Question: at which thickness of a film with (100) faces does the electron affinity of GaAlN2 (Pmn2_1) reach 3.52 eV, within 0.02 eV? Calculations with PBE in Quantum ESPRESSO are used to find out. Calculations are limited to 4.8, 6.3, 7.9 and 9.5 Å.

Beginning with 6.3 Å, the value comes out at 3.63 eV.

Since the value is too high and the trend is unknown, a test run follows at 7.9 Å: 3.60 eV.

Moving further in the same direction, to 9.5 Å, gives 3.53 eV.

Close enough to 3.52 eV. Stopped after three runs.

In the order they were carried out, the runs were as follows.

```
thickness (Å),electron affinity (eV)
6.3,3.63
7.9,3.60
9.5,3.53
```